# Matching a target band gap within crystals of space group I-42m

Which of 12 crystals of space group I-42m reaches a band gap of 2.426 eV? A deviation of up to 0.100 eV is accepted. The candidates are calculated one after the other, using LDA in GPAW. The calculations used structures relaxed earlier with r2SCAN.

The following table gives each candidate with its mean atomic mass, known beforehand.

\begin{tabular}{lr}
\hline
candidate & mean atomic mass (u) \\
\hline
MgAl2Se4 & 56 \\
MgGa2Se4 & 69 \\
Li3PS4 & 23 \\
GaInAu2S4 & 88 \\
BaAg2GeS4 & 69 \\
Si7Ge & 34 \\
Li2GePbS4 & 53 \\
MgAg2GeSe4 & 79 \\
Li2CdSnS4 & 47 \\
MgIn2Se4 & 81 \\
ZrHf2TiO8 & 52 \\
Mg2InAgS4 & 50 \\
\hline
\end{tabular}

The choice of candidates relies on earlier results for crystals of space group I-42m. There, the band gap mostly falls as the mean atomic mass rises. Those with a higher mean atomic mass mostly have a smaller band gap. Run 1: MgAg2GeSe4. Result: 0.000 eV. The result falls short. The search moves to a lower mean atomic mass. The candidate is Si7Ge, at 34 u. The result is 0.392 eV. Too low. The next pick is Li3PS4, whose mean atomic mass is lower, at 23 u. It gives 2.706 eV. After three runs, the search is closed without a result. By the guiding rule and the values obtained, the wanted crystal should have a mean atomic mass between 23 u and 34 u. No remaining candidate has a mean atomic mass in that range. The nearest value came from Li3PS4, at 2.706 eV.